At which strain along [001] under uniaxial stress does the transverse strain of CsAu (CsCl type) reach 0.297 %, within 0.060 %? We answer this with PBE+D4 calculations in CP2K. The choice of settings is limited to -2.4, -1.2, +1.2 and +2.4 %.

We start at +1.2 % and obtain -0.318 %.

It is known that a crystal that is stretched in one direction usually shrinks across it. The value so far is too low, so the next run uses -1.2 %, with a result of 0.318 %.

The result lies within the tolerance, and the target of 0.297 % is met after two runs.

An interpolation between the runs places exactly 0.297 % at about -1.12 %.